# Screening crystals that contain lead by band gap

Goal: a band gap of 0.9 eV, to within 0.2 eV. The candidates are 15 crystals that contain lead. HSE06@PBE calculations in GPAW are run for one at a time. Structure relaxation was done separately, with r2SCAN.

For every candidate, the mean atomic mass is known in advance:

| candidate | structure | mean atomic mass (u) |
|---|---|---|
| KLi3PbO4 | P-1 | 36.79 |
| ZrSnPb2O6 | Pm | 72.03 |
| GePbSb2TeSe4 | Cm | 107.43 |
| LaTaPb2O6 | C2/m | 83.03 |
| Pb2TeSe | P2/m | 155.24 |
| Cs4Cd3PbBr12 | Im-3m | 101.75 |
| PbH2 | P4_12_12 | 69.74 |
| MgPbSe2 | P6_3mc | 97.36 |
| SrHfSnPbO6 | Pmmm | 68.80 |
| Si2SnPbO8 | Imm2 | 42.51 |
| SrSn2PbO6 | Fm-3m | 62.82 |
| CaMoPb2O6 | Fm-3m | 64.64 |
| PbSe2O5 | P2_1/c | 55.64 |
| PbIF | P4/nmm | 117.70 |
| CsPbF3 | R3c | 79.42 |

A rule from earlier results applies to crystals that contain lead. Those with a higher mean atomic mass mostly have a smaller band gap. So the mean atomic mass guides the choice. For PbSe2O5, the first candidate, the calculation gives 4.5 eV. Too high. We move to a higher mean atomic mass and pick Pb2TeSe (155.24 u). The result is 0.8 eV. Close enough. This is the crystal with a result near 0.9 eV, and no more candidates are needed.